**Tuning the minimum direct gap of HfGe3O8 (Immm) by strain along [010] under uniaxial stress**

Search for the strain along [010] under uniaxial stress that brings the minimum direct gap of HfGe3O8 (Immm) to 3.324 eV, within 0.010 eV. The values are calculated with HSE06@PBE in GPAW. Structures: relaxed first with PBEsol, a separate method. The set of possible settings is fixed. It consists of -1.5, -0.75, 0, +0.75 and +1.5 %.

First run: 0 %, giving 3.377 eV. This is too high. One run does not show the direction. A second run at −1.5 % gives 3.482 eV. Draw a straight line through the last two results. It meets the target at roughly +0.76 %. Next run: +0.75 %, giving 3.327 eV. At +0.75 %, 3.327 eV. The target of 3.324 eV is reached.